**Screening gallium-doped crystals that contain silicon for a chosen change in volume per atom**

Which of 10 gallium-doped crystals that contain silicon has a change in volume per atom of 0.64 %, within 0.07 %? To answer this, we calculate the change in volume per atom of one candidate after another with PBEsol in VASP. Earlier work has established the distance to the site's neighbours of all candidates. The values are as follows.

| candidate | crystal structure | defect | mean distance to neighbours (Å) |
|---|---|---|---|
| Si3Sn | P3m1 | Ga-doped, cell of 36 atoms | 2.3861 |
| HfSiC2 | P3m1 | Ga-doped, cell of 36 atoms | 2.0942 |
| Si2Ge3SnN8 | Pm | Ga-doped, cell of 28 atoms | 1.9209 |
| Mg2SiSnN4 | I-4 | Ga-doped, +3% biaxial strain in the (001) plane, cell of 32 atoms | 1.9409 |
| MoSiC2 | P3m1 | Ga-doped, cell of 48 atoms | 2.0213 |
| RuSi | P2_13 | Ga-doped, cell of 32 atoms | 2.7199 |
| ZnCdSiGeO6 | R3 | Ga-doped, cell of 40 atoms | 2.2263 |
| ZnSiO3 | R32 | Ga-doped, cell of 40 atoms | 1.9897 |
| ZrTiPt2Si2 | Pmn2_1 | Ga-doped, cell of 24 atoms | 2.6465 |
| LaCuSi | P6_3/mmc | Ga-doped, cell of 24 atoms | 2.4806 |

Since earlier results for gallium-doped crystals that contain silicon show that a larger distance to the site's neighbours mostly accompanies a smaller change in volume per atom, we let the distance to the site's neighbours guide the choice. The first candidate is Ga-doped RuSi. Its change in volume per atom comes out as 0.49 %. As the result is too low, we proceed to Ga-doped ZrTiPt2Si2, whose distance to the site's neighbours of 2.6465 Å is smaller. The calculation gives 0.70 %. The result matches the target of 0.64 % within the tolerance, so this is the crystal we were looking for.